Using PET-OMAD-S+D3(BJ) in UPET, candidates from 15 films that contain aluminium are calculated in turn to find a surface energy of 1.02 J/m², within 0.10 J/m². Known mean nearest-neighbour distance of the candidates, taken from earlier calculations:

```
candidate,crystal structure,film,mean nearest-neighbour distance (Å)
AlN(110),zinc blende,9.3 Å,1.84
Al2GaAs3(11-20),P3m1,10.1 Å,2.42
Al2GaP3(11-20),P3m1,5.8 Å,2.32
Al5As2P3(11-20),R3m,5.9 Å,2.35
AlGa2As2P(11-20),P3m1,7.9 Å,2.38
AlIn2SbAs2(100),Imm2,6.5 Å,2.57
Al2InSb3(11-20),P3m1,8.8 Å,2.67
AlGaInAs3(010),Imm2,10.3 Å,2.47
Al2Ga4Sb3As3(010),Cm,18.8 Å,2.48
AlIn2AsP2(11-20),P3m1,8.2 Å,2.44
TaAlO4(110),C2/m,7.2 Å,1.79
AlBN2(010),Pmc2_1,10.0 Å,1.65
Sc5AlN6(100),C2/m,14.1 Å,2.11
YScAlN3(11-20),P3m1,4.8 Å,2.06
Sc2AlInN4(11-20),P3m1,6.9 Å,1.97
```

Among films that contain aluminium, a larger mean nearest-neighbour distance has mostly gone with a lower surface energy in earlier results, so that guides which candidate to try.

First candidate: AlN(110), with a surface energy of 2.85 J/m².

Since the value is too high, Al2GaAs3(11-20) is tried next for its larger mean nearest-neighbour distance of 2.42 Å. It gives 1.02 J/m².

That matches the target of 1.02 J/m² within the tolerance. Search done after two runs.